Goal for Sc3InO6 (R3): find the biaxial strain in the (0001) plane that gives a band gap of 5.50 eV, to within 0.02 eV. Runs are done in VASP 6.6.1 at the mBJ level. Relaxation of the structures was done separately, with PBE, before the runs listed here. Calculations are limited to -2, -1, 0, +1 and +2 %.

The first setting tried is +2 %, which gives 5.31 eV. First run used the outermost setting, and the value was too low. That leaves settings on one side only. Next: 0 %, which gives 5.57 eV. Straight-line estimate: +0.5 %. The run at +1 %, nearest to it, yields 5.51 eV. That is within the tolerance of the target, so the search stops here.